The task is to find, among 14 crystals of space group P4mm that contain copper, a crystal whose density of states near the Fermi level is 0.71 states/eV per atom within 0.03 states/eV per atom. Calculations with PBE in GPAW 26.7.0 treat one candidate after another. The table lists the volume per atom of every candidate, taken from earlier calculations.

\begin{tabular}{lr}
\hline
candidate & volume per atom (Å³) \\
\hline
Co2Cu4PdPt & 12.76 \\
Co3Ni3Cu2 & 11.21 \\
ZrAlCuAg & 16.85 \\
NbAlCuAg & 15.60 \\
TiFeCoCu & 12.64 \\
Co2NiCu4Pt & 12.19 \\
Co2Cu4PtRu & 12.50 \\
TaAlCoCu & 13.54 \\
Cu4SbAs & 15.68 \\
TiCoCuRu & 13.12 \\
AlNiCuW & 13.13 \\
MgCu3S4 & 19.19 \\
NbAlCoCu & 13.51 \\
CoNiCuPt & 12.51 \\
\hline
\end{tabular}

The choice of candidate follows a pattern seen earlier for crystals of space group P4mm that contain copper. Where the volume per atom is larger, the density of states near the Fermi level is mostly lower.

For Co2Cu4PtRu, calculated first, the result is 0.76 states/eV per atom.

Too high. The next candidate should have a larger volume per atom, so we take Co2Cu4PdPt (12.76 Å³). Its result is 0.73 states/eV per atom.

With a value this close to the target of 0.71 states/eV per atom, this crystal is the answer, found after two runs.